For MgZnCd2O4 (Amm2), the share of O replaced by S is varied until the lattice parameter a equals 4.10 Å within 0.03 Å. Each run is a PBE calculation in the unnamed plane-wave code. Calculations can be carried out for 0, 25, 50, 75 and 100 % only, and at no other setting.

Run 1 at 0 %: 3.42 Å. First run at an extreme setting: value too low. Remaining settings are all on one side. Next run: 25 %, result 3.54 Å. The step was too small. Going further, to 50 %, gives 3.81 Å. The last two runs, joined by a straight line, give an estimate of about 77 %. The next run is at 75 %, the nearest setting available, and gives 3.96 Å. By a linear estimate, the target lies at about 98 %. Running at the nearest available setting, 100 %, gives 4.08 Å. The result meets the target of 4.10 Å within tolerance. The search ends after five runs.